**Crystals that contain beryllium screened for a target minimum direct gap**

We search 10 crystals that contain beryllium for a minimum direct gap of 6.1 eV, within 0.1 eV. Each candidate needs its own calculation. These use r2SCAN+D3(BJ) in GPAW. For each candidate, the formation energy is already known from previous calculations. The table collects them.

| candidate | structure | formation energy (eV/atom) |
|---|---|---|
| BeCl2 | Ibam | −1.65 |
| CsBe2BO3F2 | R32 | −3.02 |
| BeBr2 | Ibam | −1.32 |
| BeCl2 | CdI2 type | −1.40 |
| LiBe2BO3F2 | R32 | −2.88 |
| RbBe2BO3F2 | R32 | −3.02 |
| ZnBeO2 | P3m1 | −2.14 |
| ZnBeS2 | P3m1 | −1.11 |
| BeTe | zinc blende | −0.45 |
| BeBrCl | Ima2 | −1.48 |

Earlier results for crystals that contain beryllium show a trend. Those with a higher formation energy mostly have a smaller minimum direct gap. We use this to choose the next candidate.

We begin with BeCl2 (CdI2 type), which gives 6.9 eV. We are above the target. Next is BeBr2, with a higher formation energy of −1.32 eV/atom. Its result is 6.1 eV. This crystal meets the tolerance. The search ends after two runs.